This search looked for the biaxial strain in the (001) plane that brought the in-plane stress of FeCoCuAu (Pmm2) to 0.44 GPa, within 0.08 GPa, using PBE calculations in GPAW 26.7.0. The settings open to the runs were limited to -1.6, -0.8, +0.8 and +1.6 %.

At -0.8 %, the first result was -0.30 GPa. The last value was too low. The next setting, +1.6 %, was taken from the side indicated by the fact that more stretching needs more tensile stress, and the run gave 1.28 GPa.

A straight line through the last two runs reached the target at about +0.32 %. The nearest available setting was +0.8 %, which gave 0.41 GPa. This met the target within the tolerance. In all, three runs were made.